Consider ZrPtSn2Se8 (single layer). Calculations with PBEsol in VASP 6.6.1 are used to find the biaxial strain in its plane at which its ionisation energy equals 5.893 eV, to within 0.010 eV. Runs are available only at 0, +0.75, +1.5 and +2.25 %, and no intermediate settings may be used.

A first calculation at 0 % yields 5.713 eV. The first run sat at the very edge of the available settings, and its value came out too low. That leaves only one direction in which to move, so the next run uses +1.5 %. The result is 5.859 eV. The last step went the right way but not far enough, so we continue further to +2.25 %. This gives 5.924 eV. The target of 5.893 eV falls between the results for +1.5 % and +2.25 %, two neighbouring settings, and neither of these results lies within the tolerance. The nearer is +2.25 %, at 5.924 eV. If the result changed linearly between the two settings, the target would be reached at about +1.89 %.